Finding the biaxial strain in the (001) plane for a target mean nearest-neighbour distance in Si11Sn (P-4m2)

The question is at which biaxial strain in the (001) plane the mean nearest-neighbour distance of Si11Sn (P-4m2) reaches 2.3900 Å, within 0.0010 Å. Calculations with PBEsol in GPAW 26.7.0 answer it. The only settings that can be computed are 0, +1, +2 and +3 %.

At 0 %, the first run gives 2.3800 Å. The last value was too low. It is known that stretching a crystal usually moves its atoms apart. We therefore try +1 %. With this setting the result is 2.3904 Å.

This is within the tolerance of the target. The search stops here. By interpolation, the setting for exactly 2.3900 Å is about +0.96 %.